## Finding a wanted volume per atom among crystals that contain aluminium

Here the question is which of 9 crystals that contain aluminium has a volume per atom of 10.778 Å³, within 0.500 Å³. To answer it, I calculate the volume per atom with MACE-MPA-0 in MACE 0.3.16, one crystal at a time.

The table below gives the mean atomic mass of each candidate, which is known in advance.

| candidate | structure | mean atomic mass (u) |
|---|---|---|
| YAlO3 | R3m | 33 |
| LaAlO3 | cubic perovskite | 43 |
| Al4Ga3InN8 | Cm | 34 |
| Y2Sc4AlGa3In2N12 | C2 | 41 |
| ScAlBN3 | P3m1 | 21 |
| ScHf3Al2Ga2 | C2/m | 97 |
| AlGaPN | Pmc2_1 | 35 |
| Al2GaInP4 | Cm | 45 |
| Al3InSbAs3 | Cm | 68 |

Among crystals that contain aluminium, a higher mean atomic mass mostly goes with a larger volume per atom, as earlier results show. This tells me which candidate to try.

1. I start with Y2Sc4AlGa3In2N12, whose volume per atom comes out as 11.680 Å³.
2. To bring the value down, I go to a crystal with a lower mean atomic mass: Al4Ga3InN8 (34 u). It gives 11.653 Å³.
3. The result lies above the target. Next I take YAlO3, with a lower mean atomic mass of 33 u, and obtain 10.296 Å³.

With this crystal I have found the one with 10.778 Å³, after three runs in all.